Screening of crystals that contain antimony for a chosen density

The task was to identify, among 11 crystals that contain antimony, a crystal with a density of 4.17 g/cm³ ± 0.10 g/cm³. I calculated candidates one by one using r2SCAN in the unnamed code. I list the candidates with their mean atomic mass, which was available before the search.

```
candidate,structure,mean atomic mass (u)
GaBSb2,P3m1,81
Tl2BiSbTe4,C2/m,156
Al2B4Sb2AsP3,Cm,42
K2TaSbO6,Fm-3m,48
SrCuSb,P6_3/mmc,91
Ca2AgAuSb4,P-4m2,109
AlGa4Sb3As2,Cm,82
Cs2Ca2SbAs,P4mm,90
Ga3B2Sb5,R3m,84
MgSn2Sb2,R-3m,101
In4SbAs2P,Amm2,95
```

Earlier results for crystals that contain antimony link the two properties: a higher mean atomic mass mostly means a higher density. I pick the candidate accordingly.

1. I started with Ca2AgAuSb4 and obtained 7.14 g/cm³.
2. To bring the value down, I picked Al2B4Sb2AsP3, with a lower mean atomic mass (42 u), and got 4.10 g/cm³.

This crystal is the one I was looking for.